This section finds the biaxial strain in the (001) plane at which the mean nearest-neighbour distance of GaB2PN2 (I-4m2) comes to 1.771 Å, within 0.002 Å, using calculations with PBEsol in Quantum ESPRESSO. Calculations are available only at 0, +1.2, +2.4 and +3.6 %.

The first run, at +2.4 %, gives 1.797 Å. So far the value is too high. It is known that stretching a crystal usually moves its atoms apart, and this points to +1.2 % as the next setting. The calculation there gives 1.785 Å. By a linear estimate from the last two runs, the target lies at about -0.2 %. The closest setting that can be used is 0 %, and it gives 1.772 Å. Since the value is now within the tolerance, no further runs are needed. The search took three runs in all.